**Matching a required Debye temperature within a set of crystals that contain oxygen**

One candidate at a time, SevenNet-0 calculations in SevenNet 0.13.0 give the Debye temperature of 12 crystals that contain oxygen, until one reaches 355.4 K within 10.0 K.

The known mean atomic mass of the candidates is as follows.

| candidate | structure | mean atomic mass (u) |
|---|---|---|
| Ti4Pb2ClO9F | Cm | 47.31 |
| Ba3CaMg2B3O9F3 | R3 | 34.96 |
| SrHf2Si6PbO18 | P312 | 39.58 |
| NbSbO5 | Cmc2_1 | 42.09 |
| Ag6SbAsO8 | P23 | 60.74 |
| KZr2AlO6 | Amm2 | 34.45 |
| Ca6SnPbO2 | Fm-3m | 59.84 |
| ScAl2RuO6 | R3 | 29.60 |
| BaGe2PbO6 | P4/mmm | 58.58 |
| Hf2TiSnO8 | P2 | 54.30 |
| Al2Ga2SnO8 | C2/m | 33.85 |
| MnCoO3 | R-3 | 32.37 |

Earlier results for crystals that contain oxygen show that those with a higher mean atomic mass mostly have a lower Debye temperature. The search uses this to choose the next candidate. For Ba3CaMg2B3O9F3, the first candidate, the result is 336.5 K. Too low. The next candidate, MnCoO3, has a lower mean atomic mass of 32.37 u and gives 460.9 K. From the last two results, a linear estimate puts the target at about 34.57 u in mean atomic mass. Among those left, KZr2AlO6 is nearest at 34.45 u, and its result is 350.6 K. That is within the tolerance, which ends the search with this crystal.